The mean nearest-neighbour distance of In2O3 (R-3c) is to be brought to 1.935 Å, within 0.010 Å, by choosing the share of In replaced by Al. Each run is a PBEsol+D3 calculation in GPAW. We may carry out runs at 0, 25, 50, 75 and 100 % and at no intermediate or additional settings.

The first run, at 75 %, gives 1.897 Å. Since the result falls short of the target and one run gives no direction, we next try 25 % and obtain 1.991 Å.

A straight line through the two latest results meets the target near 55 %, so the next run is at 50 %: 1.932 Å. The result agrees with the target of 1.935 Å within the tolerance, so no further runs are needed.

The table below lists every run described above, in the order in which it was carried out.

| share replaced (%) | mean nearest-neighbour distance (Å) |
|---|---|
| 75 | 1.897 |
| 25 | 1.991 |
| 50 | 1.932 |